This section finds the biaxial strain in the (100) plane at which the volume per atom of Ca3Cu2Cl2O4 (I4/mmm) comes to 14.20 Å³, within 0.04 Å³, using calculations with r2SCAN in VASP 6.6.1. Calculations are available only at -2, -1, 0, +1 and +2 %.

Starting at 0 %, the result is 14.42 Å³. The value found up to this point is too high. Stretching a crystal usually gives it more volume, so the search moves to -1 %, where the result is 14.22 Å³. The result is within the tolerance, and with that the search is complete after two runs.